The aim is to find the biaxial strain in the (0001) plane at which the density of BiSb3Te5Se (R3m) reaches 6.97 g/cm³, within 0.01 g/cm³, using MACE-MPA-0+D3(BJ) calculations in MACE. The available settings are -2, -1, 0, +1 and +2 %, and runs at settings in between are not possible.

Starting at 0 %, the calculation gives 6.87 g/cm³. The value so far is too low. Because stretching a crystal usually lowers its density, the next run uses -2 %, which gives 6.98 g/cm³. The search is complete after two runs, since the value meets the tolerance. Between the runs, an interpolation puts exactly 6.97 g/cm³ at about -1.82 %.